Here we're looking for the strain along [001] under uniaxial stress that gives TiGa5Co (P4/mmm) a mean nearest-neighbour distance of 2.5060 Å, within 0.0005 Å. The calculations are done with PET-OMAD-S in UPET. Keep in mind that the choices are -2, -1, 0, +1 and +2 %. We can't do a run at any other setting.

Our first run is at 0 %, and it comes out at 2.5002 Å. So far the result is too low. The physics helps here: stretching a crystal usually moves its atoms apart. Following that, we pick +1 %, which comes out at 2.5031 Å. A straight line through the last two runs hits the target at about +2.0 %. The nearest setting we can use is +2 %, which gives 2.5063 Å. That's within the tolerance of the target, so we can stop here.